### Finding the biaxial strain in the (100) plane at which Ag3Pd3Sn2 (Pmm2) reaches a target density

We wanted to find the biaxial strain in the (100) plane at which the density of Ag3Pd3Sn2 (Pmm2) came to 10.841 g/cm³, within 0.010 g/cm³, and answered this with r2SCAN calculations in VASP. Only -2.4, -1.6, -0.8 and 0 % were open to calculation, so the answer had to be chosen from among these values.

Starting at 0 %, we found 10.584 g/cm³.

The result so far was too low. Since stretching a crystal usually lowers its density, the next run used -0.8 %, which gave 10.665 g/cm³.

Treating the last two results as lying on a straight line gave an estimate of about -2.54 %, so the next run was made at -2.4 %, yielding 10.834 g/cm³.

With the result inside the tolerance around the target of 10.841 g/cm³, the search finished after three runs.